To find a crystal among 9 sheets that contain sulfur with an electron affinity of 3.896 eV (within 0.070 eV), I calculated candidates one at a time using r2SCAN+D3(BJ) in GPAW 26.7.0. Before these runs, all structures were relaxed with PBE+D3(BJ). From earlier calculations, the band gap of each candidate is already known:

```
candidate                          form  band gap (eV)
As2S3                      single layer           2.43
GeSnS4                         2 layers           1.11
CaBiS2F                    single layer           0.96
InS        turned 180°, S over a hollow           1.73
GaS                            4 layers           2.02
GeSnSe2S2                  single layer           0.47
Al2SeS                     single layer           2.40
In2S3             turned 180°, S over S           1.27
Sb2S3                          3 layers           0.52
```

Going by earlier results for sheets that contain sulfur, those with a larger band gap mostly have a smaller electron affinity. This guides which one to try.

I began with Sb2S3 and got an electron affinity of 5.074 eV. That is too high, so a crystal with a larger band gap comes next: In2S3, whose band gap is 1.27 eV. It gives 5.907 eV. Here In2S3 breaks the rule of thumb, moving away from the target, so more than band gap matters. With the last result too high, Al2SeS follows (band gap 2.40 eV, which is larger), and it gives 3.913 eV. This crystal matches 3.896 eV within tolerance, which ends the search.